Which pressure gives Co2PdRuSi8 (Pmmm) the change in volume per atom I wanted

To find the pressure that brings the change in volume per atom of Co2PdRuSi8 (Pmmm) to -7.531 % (within 0.300 %), I ran a series of PBEsol calculations in the unnamed code. For this I'm restricted to runs at 4, 8, 12 and 16 GPa.

At 4 GPa the first calculation gives -2.253 %. With the first run placed at one end of the range of settings and its result too high, all remaining candidates lie on a single side. Among them, 12 GPa comes next, and it gives -5.918 %. Fitting a straight line to the last two points puts the target near 15.5 GPa, so I ran the closest available setting, 16 GPa, and got -7.464 %. That falls inside the tolerance, and the search took three runs in total.